For NaInB2C2 (P-3m1), the volume per atom is to be brought to 10.5 Å³ within 0.1 Å³ by choosing the pressure. Runs use PET-OMat-S in UPET. The choice is restricted to 0, 1.5, 3 and 6 GPa.

The search begins at 1.5 GPa, which gives 11.0 Å³.

So far the result is too high. It is known that pressure lowers the volume per atom. The search therefore moves to 6 GPa, which gives 10.5 Å³. That meets the target of 10.5 Å³ within the tolerance, so no further runs are needed.